Searching among crystals that contain antimony for a prescribed maximum zone-centre phonon frequency without LO shift

The question is which of 13 crystals that contain antimony has a maximum zone-centre phonon frequency without LO shift of 185.54 cm⁻¹, to within 10.00 cm⁻¹. The maximum zone-centre phonon frequency without LO shift is calculated for one candidate at a time with SIESTA 5.4.2 at the LDA level. Previous calculations provide the volume per atom for all of the candidates. These values are given below.

```
candidate	structure	volume per atom (Å³)
GaInBiSb	R3m	32.633
CdAgSb	half-Heusler	22.550
CdCuSb	half-Heusler	19.768
HfIrSb	half-Heusler	20.184
BSbAs2	P-3m1	18.918
CdAuSb	half-Heusler	22.743
Ca2MgSbN	P4/mmm	19.657
Ga3Sb2P	Imm2	25.152
Bi3Sb	Pm	33.207
GaAlSb2	P3m1	28.476
GeSb2S4	I-4m2	22.512
TaSbS4	Cm	20.608
BiSbTeSe2	R3m	28.496
```

In earlier results for crystals that contain antimony, the volumes per atom and maximum zone-centre phonon frequencies without LO shift have mostly moved in opposite directions, a larger volume per atom usually meaning a lower maximum zone-centre phonon frequency without LO shift. The selection follows this pattern.

Starting with TaSbS4, one obtains a maximum zone-centre phonon frequency without LO shift of 376.42 cm⁻¹. Being too high, the result points towards a larger volume per atom. The choice falls on Ga3Sb2P (25.152 Å³), which gives 356.95 cm⁻¹. The value lies above the target, and BiSbTeSe2, whose volume per atom of 28.496 Å³ is larger, is tried next. The result is 185.57 cm⁻¹. This is the crystal that was sought, and the search ends after three runs.